Tuning the lattice parameter a of RbPbBr3 (cubic perovskite) by pressure

At which pressure does RbPbBr3 (cubic perovskite) reach a lattice parameter a of 5.99 Å, within 0.02 Å? We determine this by PBE calculations with GPAW. The runs can only be carried out at the following settings: 0, 2, 4 and 6 GPa.

We begin with 2 GPa, which yields 5.81 Å. Known from physics: pressure usually shortens the lattice parameters. With the current value too low, the search moves to 0 GPa and obtains 5.98 Å. This lies within the tolerance around the target of 5.99 Å, so the search ends after two runs.